## Finding a crystal with a given Young's modulus among crystals of space group Ama2 that contain selenium

Among 9 crystals of space group Ama2 that contain selenium, which one has a Young's modulus of 51 GPa, within 1 GPa? Calculations with PET-OMat-S in UPET 0.3.1 check one candidate at a time.

We already have the formation energy of each candidate from earlier calculations. They are listed below.

```
candidate	formation energy (eV/atom)
Ag2HgGeTe3Se	-0.1322
In2CuAgSe4	-0.3931
CuAgHgGeSe4	-0.1640
Zn4TeSe2S	-0.6508
CdAg2SnSe4	-0.2829
BeCu2SnSe4	-0.3441
TiZnCu2Se2S2	-0.6080
CdAg2SnTe2Se2	-0.2288
GaCuSiSe4	-0.4050
```

Earlier results for crystals of space group Ama2 that contain selenium show that a higher formation energy mostly goes with a lower Young's modulus. We use this to choose.

First candidate: Ag2HgGeTe3Se. Result: 35 GPa. That is too low. So a crystal with a lower formation energy is next: BeCu2SnSe4, with −0.3441 eV/atom. It gives 51 GPa. This crystal matches the target. The search ends.